For TlS (I4/mcm), the share of Tl replaced by Ga was sought at which the volume per atom equalled 24.72 Å³ to within 0.20 Å³. The volume per atom was calculated with r2SCAN using GPAW. Runs were possible only at the following settings: 0, 25, 50, 75 and 100 %.

The first run, at 0 %, gave 26.58 Å³. Because the opening run sat at an extreme of the range and its result exceeded the target, the search continued from the one side left open. Setting 25 % was tried next and yielded 25.28 Å³. Continuing in the same direction, the next calculation was carried out at 75 % and gave 22.67 Å³. As the target was between the results obtained at 25 % and 75 %, the setting 50 % was tried next, giving 24.03 Å³. No available setting met the tolerance. The target, 24.72 Å³, fell between the results at 25 % and 50 %, and of these 25 % came nearest, giving 25.28 Å³. Linear interpolation between them suggested a setting of about 36 %.